## Solution: choosing among films that contain cadmium by work function

We look among 10 films that contain cadmium for one with a work function of 3.3 eV, within 0.1 eV. Each candidate is calculated separately with PBEsol in GPAW. Previous calculations have already given the mean nearest-neighbour distance of all candidates, summarised below.

| candidate | crystal structure | film | mean nearest-neighbour distance (Å) |
|---|---|---|---|
| Ca3Al5Cd2Si5(11-20) | – | 10 Å, Cd at the surface | 2.63 |
| Ga2Cd(001) | – | 8 Å, Ga at the surface | 2.97 |
| LiCdAg2(110) | Heusler | 4.6 Å | 2.80 |
| Mn3Cd2Te5(110) | – | 10 Å, Cd at the surface | 2.76 |
| Mn2CdSi(110) | P4/mmm | 3.9 Å | 2.52 |
| CaCdPb(10-10) | P-62m | 13.3 Å | 3.05 |
| Li3Cd(110) | Fm-3m | 9.3 Å | 2.81 |
| GaCdNiSn(10-10) | – | 7 Å, Ga at the surface | 2.50 |
| LiCd(111) | – | 8 Å, Cd at the surface | 2.79 |
| Li2CdAg(100) | F-43m | 4.6 Å | 2.78 |

What we know from films that contain cadmium is that a larger mean nearest-neighbour distance tends to come with a smaller work function. The choice of candidates follows from this.

For Ca3Al5Cd2Si5(11-20), the first crystal we calculate, the work function is 4.7 eV. The value exceeds the target, so CaCdPb(10-10), with a larger mean nearest-neighbour distance of 3.05 Å, comes next and gives 3.3 eV. The search ends here, since this is the crystal we wanted.